The goal is a density of 5.53 g/cm³, within 0.20 g/cm³, among 11 crystals of space group P6_3/mmc. The candidates are calculated one by one with PBEsol in ABINIT 10.8.3. The mean atomic mass is already known for every candidate and is listed below.

| candidate | mean atomic mass (u) |
|---|---|
| InAgO2 | 63.7 |
| ScAlO3 | 24.0 |
| Cs2Pt | 153.6 |
| Ti2InB | 55.3 |
| Li3N | 8.7 |
| Cr2AlC | 35.7 |
| Li2CuP | 27.1 |
| Li2Pt | 69.7 |
| Nb2PC | 57.2 |
| KO | 27.5 |
| K3Bi | 81.6 |

Among crystals of space group P6_3/mmc, a higher mean atomic mass has mostly gone together with a higher density in earlier results. We use this to choose the next candidate.

1. Starting with Ti2InB, the density is 5.81 g/cm³.
2. Because the result is too high, we choose Cr2AlC next, whose mean atomic mass of 35.7 u is lower. Its value is 5.50 g/cm³.

This crystal meets the tolerance, and the search closes after two runs.